This search looks for the pressure that gives Na2Te (antifluorite) a lattice parameter a of 6.824 Å. The tolerance is 0.020 Å. Each run uses AM05 in SIESTA. The search is limited to 0, 2, 4 and 6 GPa. Runs cannot be made at any other setting.

First run: at 0 GPa, the value is 7.301 Å. So far the result is too high. Since pressure usually shortens the lattice parameters, the search moves to 2 GPa. That run gives 7.095 Å. The last two runs define a straight line. It meets the target near 4.6 GPa. The run is made at 4 GPa, the nearest setting, and gives 6.948 Å. A straight line through the last two runs reaches the target at about 5.7 GPa. The nearest available setting is 6 GPa. It gives 6.828 Å. That is close enough to 6.824 Å. No further runs are needed.